Which pressure gives AlGaCoPd (P4mm) a density of 8.146 g/cm³, within 0.020 g/cm³? Runs with PET-OMat-S in UPET settle it. Calculations can be done at 0, 2, 4, 6 and 8 GPa and at no other setting.

Starting at 4 GPa gives 8.366 g/cm³. The value so far is too high. Since pressure raises the density, the next setting is 0 GPa. It gives 8.154 g/cm³. Close enough to the target. Search finished after two runs.